This search targets a minimum direct gap of 2.22 eV, within 0.20 eV, among 10 films that contain chlorine. Each candidate is calculated separately with PBEsol in GPAW.

The table lists the mean nearest-neighbour distance for every candidate, taken from previous calculations.

```
candidate      crystal structure                     film  mean nearest-neighbour distance (Å)
KCl(001)                       –   12 Å, K at the surface                                3.100
Na2BrCl(110)              P4/mmm                   14.4 Å                                2.841
K4NaCl5(001)                I4/m                    6.1 Å                                2.935
Ga2AsCl(100)              Pmn2_1                    8.0 Å                                2.406
YClO(100)                 P4/nmm                    7.7 Å                                2.393
Cs2TiCl6(111)              Fm-3m                   17.6 Å                                2.613
Cd2PCl(11-20)                R3m                    8.6 Å                                2.486
BaCl2(001)                  Pnma                   18.7 Å                                3.054
KAuCl2(001)                    –  12 Å, Au at the surface                                2.672
CsLi2Cl3(110)               Cmcm                   21.9 Å                                2.512
```

The choice of the next candidate follows a trend seen in earlier results for films that contain chlorine: a larger mean nearest-neighbour distance mostly accompanies a larger minimum direct gap.

The search begins with Na2BrCl(110). Its calculated minimum direct gap is 4.58 eV.

This is too high, so a crystal with a smaller mean nearest-neighbour distance follows: Cd2PCl(11-20), with 2.486 Å. It gives 1.01 eV.

Linear estimation gives a mean nearest-neighbour distance of about 2.606 Å for the target. Among the candidates left, Cs2TiCl6(111) lies nearest at 2.613 Å, and its result is 2.30 eV.

After three runs, this crystal is identified as the one sought.